This search targets a density of 7.743 g/cm³ (within 0.030 g/cm³) for NbWO4 (Cmmm), varying the biaxial strain in the (001) plane. All runs use PET-MAD-S 1.6 in UPET. Runs can be performed at 0, +1.5, +3 and +4.5 %, but not at any intermediate setting.

At 0 %, the first result is 8.303 g/cm³. Given that stretching a crystal usually lowers its density, we step from a result that is too high to +3 %. There we find 7.949 g/cm³. A linear estimate from the last two results points to about +4.7 %, so we run at +4.5 % and obtain 7.763 g/cm³. This lies within the tolerance, which completes the search.